This search goes through 11 crystals with the Heusler structure to find one with a maximum atomic spin moment of 2.89 μB, within 0.09 μB. The maximum atomic spin moment is calculated for one candidate at a time, using PW91 in FLEUR. Before these calculations, all structures were relaxed with PBEsol.

Here is the density of states near the Fermi level of each candidate, taken from earlier calculations.

```json
[
  {"candidate": "MnGaCo2", "DOS within 0.2 eV of the Fermi level (states/eV per atom)": 0.541},
  {"candidate": "CdNi2Ru", "DOS within 0.2 eV of the Fermi level (states/eV per atom)": 1.313},
  {"candidate": "VNi2Sn", "DOS within 0.2 eV of the Fermi level (states/eV per atom)": 1.181},
  {"candidate": "Li2TmIn", "DOS within 0.2 eV of the Fermi level (states/eV per atom)": 2.319},
  {"candidate": "AlCo2Mo", "DOS within 0.2 eV of the Fermi level (states/eV per atom)": 0.841},
  {"candidate": "TmInAg2", "DOS within 0.2 eV of the Fermi level (states/eV per atom)": 3.410},
  {"candidate": "MnPd2Ge", "DOS within 0.2 eV of the Fermi level (states/eV per atom)": 0.492},
  {"candidate": "MnNi2Ge", "DOS within 0.2 eV of the Fermi level (states/eV per atom)": 0.670},
  {"candidate": "AlCo2Ru", "DOS within 0.2 eV of the Fermi level (states/eV per atom)": 0.713},
  {"candidate": "MnRu2Ge", "DOS within 0.2 eV of the Fermi level (states/eV per atom)": 0.615},
  {"candidate": "MnCo2Si", "DOS within 0.2 eV of the Fermi level (states/eV per atom)": 0.300}
]
```

To choose among the candidates, we lean on earlier results for crystals with the Heusler structure. In those, a higher density of states near the Fermi level mostly came with a smaller maximum atomic spin moment.

The first candidate, TmInAg2, gives 1.33 μB. Too low, so the next candidate should have a lower density of states near the Fermi level. We take Li2TmIn (2.319 states/eV per atom) and get 1.36 μB. Since that falls short, we go for a lower density of states near the Fermi level. AlCo2Mo, with a density of states near the Fermi level of 0.841 states/eV per atom, gives 1.17 μB. The result for AlCo2Mo went the wrong way, so the density of states near the Fermi level alone does not decide it. We continue with the search. To bring the value up, we choose a crystal with a lower density of states near the Fermi level, namely MnCo2Si (0.300 states/eV per atom). The result is 2.90 μB. So this crystal matches within the tolerance, and the search stops here.